For Ti3Nb3Al2C4 (P-3m1), I searched for the biaxial strain in the (10-10) plane that sets its density to 5.699 g/cm³, within 0.020 g/cm³, using SevenNet-l3i5 in SevenNet. I could only run the calculations at -3, -1.5, 0, +1.5 and +3 %, so the answer has to come from those settings.

I started at 0 % and got 5.475 g/cm³.

So far the value was too low. It is well established that stretching a crystal usually lowers its density, so the next setting to try was -3 %, and it gave 5.686 g/cm³. This falls within the tolerance, and I stopped there.